### Search over strain along [0001] under uniaxial stress for the target mean nearest-neighbour distance of Hg5Se4S (R3m)

Runs with Stillinger-Weber in LAMMPS 22 Jul 2025 determine at which strain along [0001] under uniaxial stress the mean nearest-neighbour distance of Hg5Se4S (R3m) equals 2.5997 Å, within 0.0008 Å. The available runs cover -2, -1, 0, +1 and +2 % and no other settings.

Starting at 0 %, the calculation gives 2.6017 Å. The current result is too high, and stretching a crystal usually moves its atoms apart. The next run therefore uses −1 % and yields 2.5992 Å. This value falls within the tolerance, and the search concludes.